Which biaxial strain in the (001) plane gives TiO2 (I4_1/amd) the wanted in-plane stress

This section looks for the biaxial strain in the (001) plane at which the in-plane stress of TiO2 (I4_1/amd) is -4.19 GPa, within 0.80 GPa. All runs use PBE in SIESTA. The accessible settings are limited to -3, -1.5, +1.5 and +3 %, and no intermediate values can be run.

At -3 %, the first run gives -7.60 GPa. Because more stretching needs more tensile stress, a value that is too low indicates which side to search next. The choice is -1.5 %, giving -3.90 GPa. That result lies within the tolerance, so the search stops here after two runs.